One at a time, 11 crystals of space group Pm-3m are calculated with PBE in VASP until one reaches an elastic constant C11 of 297 GPa, within 8 GPa.

From earlier calculations, the candidates have the following volumes per atom:

| candidate | volume per atom (Å³) |
|---|---|
| BaSr3F8 | 17.650 |
| Sn4Se3S | 27.176 |
| Sc3GaGe | 25.285 |
| Sr3PbF8 | 17.089 |
| Ca3PF3 | 21.293 |
| CdNi3C | 11.558 |
| TlCo3N | 11.734 |
| Sc3SnC | 18.652 |
| Te | 32.797 |
| Mg4Se3S | 20.102 |
| LiNi3C | 10.605 |

Earlier results for crystals of space group Pm-3m show that a larger volume per atom mostly goes with a lower elastic constant C11. This guides the choice.

The first run, on CdNi3C, yields 306 GPa. Since the result lies above the target, TlCo3N comes next, with a larger volume per atom of 11.734 Å³. Its value is 295 GPa. This is the crystal the search was looking for.